### Searching crystals of two elements for a target Debye temperature

Among 14 crystals of two elements, one with a Debye temperature of 205.45 K (tolerance 20.00 K) is sought. Each candidate is calculated in turn with r2SCAN in VASP 6.6.1. Each candidate's mean atomic mass is known beforehand and given below.

| candidate | structure | mean atomic mass (u) |
|---|---|---|
| MoB2 | P6_3/mmc | 39.19 |
| Be2Ge | antifluorite | 30.22 |
| CaPd2 | cubic Laves | 84.31 |
| Si3C | P-4m2 | 24.07 |
| CaSi2 | P4_132 | 32.08 |
| WB2 | P6/mmm | 68.49 |
| TaC | rock salt | 96.48 |
| ScCd | CsCl type | 78.68 |
| PdSe | P4_2/mmc | 92.70 |
| SnTe | NiAs type | 123.16 |
| VN | wurtzite | 32.47 |
| CdS | wurtzite | 72.23 |
| Pt3Sn | Cu3Au type | 175.99 |
| GaRu3 | Cu3Au type | 93.23 |

Among crystals of two elements, a higher mean atomic mass has mostly gone with a lower Debye temperature in earlier results, and the choice follows this.

1. CaSi2 comes first and yields 378.90 K.
2. Too high, hence WB2, with mean atomic mass 68.49 u, which is higher. It gives 562.87 K.
3. WB2 moves away from the target, so mean atomic mass is not the only factor. Continuing. To come down, the search turns to a higher mean atomic mass: SnTe (mean atomic mass 123.16 u) yields 188.90 K.

This matches 205.45 K within the tolerance, so this crystal is the one looked for.